The mean nearest-neighbour distance of Hf2Ti2NbC5 (R3m) is to be brought to 2.239 Å, within 0.002 Å. The required biaxial strain in the (0001) plane is found by runs with r2SCAN, done in VASP 6.6.1. Only the settings -1.5, -0.75, 0, +0.75 and +1.5 % are available for runs.

At 0 %, a first value of 2.230 Å is obtained. +0.75 % is chosen next. The reason is that the current value is too low and stretching a crystal usually moves its atoms apart. The run at +0.75 % gives 2.239 Å. The tolerance is met, so no further runs are needed.